Among 8 films with (001) faces, one with an ionisation energy of 5.699 eV, within 0.100 eV, is wanted. The calculations are done with vdW-DF-cx in VASP 6.6.1, candidate by candidate. The structures used here come from an earlier relaxation with PBE, not with the method of the present calculations.

We start from the band gap of each candidate, which earlier calculations have already provided:

| candidate | crystal structure | film | band gap (eV) |
|---|---|---|---|
| Si3Ge(001) | C2/m | 6.7 Å, H-capped | 1.631 |
| CsGaS2(001) | C2/c | 5.5 Å | 2.635 |
| Cs2CdF4(001) | I4/mmm | 7.4 Å | 3.642 |
| PtSiS(001) | P2_13 | 11.7 Å | 0.567 |
| HfO2(001) | rutile | 19.4 Å | 3.415 |
| YNbO4(001) | P2/c | 10.6 Å | 3.427 |
| SiO2(001) | P4_12_12 | 7.1 Å | 3.497 |
| AlPO4(001) | P2_1 | 13.5 Å | 4.485 |

For films with (001) faces, a larger band gap has mostly gone together with a higher ionisation energy in earlier results, and this helps us decide which candidate to try. For YNbO4(001), the first candidate, the calculated ionisation energy is 7.292 eV. Since the result is above the target, we look for a smaller band gap. CsGaS2(001), at 2.635 eV, gives 5.013 eV. Since the result is below the target, we look for a larger band gap. HfO2(001), at 3.415 eV, gives 5.765 eV. This result meets the tolerance, so this crystal is the one we wanted.